We have 8 crystals of space group P-42m. We want one whose static permittivity is 5.44, give or take 0.60. Candidates are calculated one by one with r2SCAN in the unnamed plane-wave code.

From earlier calculations we have the band gap of all candidates. The table lists them.

```
candidate   band gap (eV)
LiTaCu2S4             2.1
ScAlIn2N4             1.8
Zr3HfO8               4.7
ScAlGa2N4             3.0
HfGe3O8               2.5
LiTaCu2Te4            1.3
LiTaCu2Se4            1.7
TaCuAg2Te4            1.4
```

In crystals of space group P-42m, band gap and static permittivity mostly move together. Those with a larger band gap tend to have a higher static permittivity. We choose with this in mind. HfGe3O8 comes first. Its static permittivity is 20.48. Too high. The next candidate should have a smaller band gap. We take LiTaCu2Se4 (1.7 eV), which gives 5.74. This is the crystal we were looking for.